**Finding the pressure that gives TiMoSnC (Pmm2) the wanted lattice parameter a**

Which pressure gives TiMoSnC (Pmm2) a lattice parameter a of 2.9527 Å, within 0.0030 Å? Calculations with LDA in CP2K settle this. The workflow accepts only 0, 1.5, 3 and 6 GPa as settings, so the answer has to come from this list.

At 0 GPa, the first calculation yields 2.9841 Å. So far the result is too high. We know that pressure usually shortens the lattice parameters, so the next run uses 1.5 GPa and gives 2.9674 Å.

A straight line through the last two runs reaches the target at about 2.8 GPa. The nearest available setting is 3 GPa, which gives 2.9520 Å. That hits the target. The search ends at 3 GPa with 2.9520 Å, after three runs.